This search goes through 8 crystals that contain iron to find one with a volume per atom of 12.3 Å³ within 0.1 Å³. The calculations use LDA in VASP, one crystal at a time. The following table lists the candidates together with their known mean atomic mass.

| candidate | structure | mean atomic mass (u) |
|---|---|---|
| MnFe2CoB2 | Fmm2 | 41.20 |
| Fe5Co3Pt2 | P4/mmm | 84.62 |
| FeSi | CsCl type | 41.97 |
| MnFe2CoNi8 | Pmmm | 57.93 |
| FeCoPb2O6 | Fm-3m | 62.52 |
| ScGa6Fe6 | Immm | 61.41 |
| TiFe8W2Mo | P3m1 | 79.85 |
| Fe2Pd3 | R-3m | 86.19 |

Since earlier results for crystals that contain iron show that a higher mean atomic mass mostly goes with a larger volume per atom, the mean atomic mass serves as a guide in this search.

1. We start with MnFe2CoB2, which gives 8.3 Å³.
2. To bring the value up, we go to a higher mean atomic mass. The candidate Fe2Pd3, at 86.19 u, gives 13.1 Å³.
3. From a linear estimate through the last two results, the target lies near a mean atomic mass of 78.69 u. The closest remaining candidate is TiFe8W2Mo, at 79.85 u, which gives 11.4 Å³.
4. Following a straight line through the last two results, the target should lie near a mean atomic mass of 83.21 u. The closest remaining candidate, Fe5Co3Pt2 at 84.62 u, gives 11.6 Å³.

Taken together, the results and the search rule indicate that the wanted crystal should have a mean atomic mass in the range from 84.62 u to 86.19 u. None of the untried candidates has a mean atomic mass in this range, so the search stops here. Of all crystals computed, Fe5Co3Pt2 came closest, with 11.6 Å³.